Finding the strain along [0001] under uniaxial stress that gives Zr2Ti2CN3 (R3m) a chosen mean nearest-neighbour distance

At what strain along [0001] under uniaxial stress does the mean nearest-neighbour distance of Zr2Ti2CN3 (R3m) come to 2.1794 Å, within 0.0004 Å? I answered this with PBEsol calculations in VASP 6.6.1. Because the available runs cover just -1.2, 0, +1.2 and +2.4 %, the question can only be answered to the resolution of these settings.

I started at 0 %, which gives 2.1819 Å.

It is known that stretching a crystal usually moves its atoms apart. As the result up to this point was too high, this pointed towards -1.2 %, which gave 2.1794 Å.

The result is within the tolerance of the target, so the search finished after two runs.